# Biaxial strain in the (0001) plane required for a given in-plane stress of BaO (NiAs type)

The task is to determine the biaxial strain in the (0001) plane at which the in-plane stress of BaO (NiAs type) reaches -0.6 GPa, within 0.1 GPa. This is addressed by calculations with rigid-ion Morse in LAMMPS 22 Jul 2025. Only the following settings can be evaluated: -1, -0.5, +0.5 and +1 %.

A first calculation at -1 % yields -1.1 GPa.

With the result too low, the next setting is chosen on the side indicated by physics: more stretching needs more tensile stress. The run at -0.5 % returns -0.5 GPa.

The result is close enough to the target, and the search stops after two runs.

An interpolation between the runs places the exact value of -0.6 GPa at approximately -0.583 %.